We want the biaxial strain in the (0001) plane at which KNaI2 (R-3m) has a density of 3.37 g/cm³, to within 0.01 g/cm³. The runs below use PET-MAD-S 1.6 in UPET. Only the settings -3, -1.5, 0, +1.5 and +3 % can be used here, so any value in between has to be judged from these runs.

The first run, at 0 %, gives 3.42 g/cm³.

The current value is too high, and stretching a crystal usually lowers its density. This points to +1.5 % as the next setting. The run gives 3.37 g/cm³.

That meets the target within the tolerance, which ends the search after two runs.